**ZnCu2GeSe4 (I-4): reaching a target mean nearest-neighbour distance by varying the biaxial strain in the (001) plane**

For ZnCu2GeSe4 (I-4), the biaxial strain in the (001) plane is changed until the mean nearest-neighbour distance comes to 2.3903 Å, within 0.0008 Å. Method: PET-OMat-S+D3(BJ). Program: UPET 0.3.1. Runs are available only at -2.25, -1.5, -0.75 and 0 %.

First run: 0 %, giving 2.3969 Å.

The value is too high, and stretching a crystal usually moves its atoms apart. So -1.5 % comes next. It gives 2.3887 Å.

Since the target falls between the runs at -1.5 % and 0 %, -0.75 % is tried next. It gives 2.3927 Å.

Result: no setting found. The target, 2.3903 Å, sits between the values for the neighbouring settings -1.5 % and -0.75 %. -1.5 % is nearest with 2.3887 Å. A linear estimate places 2.3903 Å at about -1.20 %.